Among 10 crystals that contain sulfur, a crystal is sought with a band gap of 4.4 eV, within a tolerance of 0.1 eV. The band gap of each candidate is calculated in turn with PBE0, using VASP 6.6.1. Prior to these calculations, all structures were relaxed with PBEsol. Each candidate is listed below with its mean atomic mass, which does not need to be calculated.

```
candidate   structure  mean atomic mass (u)
Zn3BeS4           R3m                  41.7
MgSc2S4        spinel                  34.6
ZnCdSeS          P3m1                  72.2
Na4Mg2SeS3       Fmm2                  31.6
Cu3AsS3           R3c                  51.7
LiGaS2          I-42d                  35.2
Zn6Te3Se2S       P31m                  80.4
In2CuSbS2       I-4m2                  79.8
MgHgS2          P-4m2                  72.3
LuCuS2           P3m1                  75.7
```

For crystals that contain sulfur, earlier results suggest that a higher mean atomic mass usually accompanies a smaller band gap, and the candidates are chosen with this in mind.

1. Cu3AsS3 is calculated first and gives 2.6 eV.
2. The result lies below the target. A candidate with a lower mean atomic mass is therefore selected, namely Na4Mg2SeS3, at 31.6 u, and its calculation yields 4.4 eV.

This identifies the crystal sought, and the search concludes after two runs.